### Selecting from crystals of four elements by effective electron mass

Which of 9 crystals of four elements has an effective electron mass of 0.048 mₑ, within 0.010 mₑ? The effective electron mass is calculated for one candidate at a time with r2SCAN in the unnamed plane-wave code. Structural relaxation preceded the calculations and was done with PBE. Listed below is the band gap for each candidate, as found in earlier calculations.

```
candidate,structure,band gap (eV)
Pb2BrClF2,P4mm,3.5
Zn2Al2CdO6,R3m,1.1
Zn2In2CdO6,R3m,0.8
Zn2Ga2CdO6,R3m,0.7
Ca2TaSbO6,I4/m,1.9
GeSn2Te2Se,P3m1,0.5
LuYAl2O6,P4/mmm,3.5
Li4CuAgAs2,R3m,0.3
Al2SiGeO7,Cm,4.2
```

In earlier results for crystals of four elements, those with a larger band gap were mostly the ones with a larger effective electron mass. This is used to pick the next candidate.

1. The first candidate is Zn2Ga2CdO6, with an effective electron mass of 0.192 mₑ.
2. With the value above the target, Li4CuAgAs2 is tried next for its smaller band gap of 0.3 eV. The result is 0.044 mₑ.

Since the result falls within the tolerance of the target, this crystal is the answer and the search ends.